### Screening crystals of two elements for a chosen entropy at 298 K

Our task is to find, among 13 crystals of two elements, a crystal with an entropy at 298 K of 29.12 J/(K·mol of atoms), within 0.80 J/(K·mol of atoms). Each candidate is calculated in turn with PET-OMAD-S, using UPET 0.3.1. The table below gives the volume per atom of every candidate, taken from earlier calculations.

| candidate | structure | volume per atom (Å³) |
|---|---|---|
| Ge3C | P-4m2 | 16.796 |
| Ta2Si | I4/mcm | 15.816 |
| HfAu | P4/nmm | 18.826 |
| Ni3Se2 | R32 | 14.492 |
| CaCl2 | fluorite | 24.200 |
| Ni3Pb | Cu3Au type | 13.226 |
| Au2Bi | cubic Laves | 20.818 |
| ScAg2 | I4/mmm | 17.986 |
| Al5Mo | P6_322 | 15.128 |
| HfRu | CsCl type | 16.487 |
| AlH3 | R-3c | 8.044 |
| LiZn | Fd-3m | 13.871 |
| YNi2 | cubic Laves | 14.711 |

For crystals of two elements, earlier results suggest that the volume per atom and the entropy at 298 K tend to rise together: a larger volume per atom mostly comes with a higher entropy at 298 K. This helps us choose among the candidates.

For the first candidate, HfAu, the entropy at 298 K comes to 42.70 J/(K·mol of atoms).

This is too high, so a crystal with a smaller volume per atom is chosen next: Ni3Se2, with a volume per atom of 14.492 Å³. It gives 29.65 J/(K·mol of atoms).

That falls within the tolerance, so the search ends here with this crystal after two runs.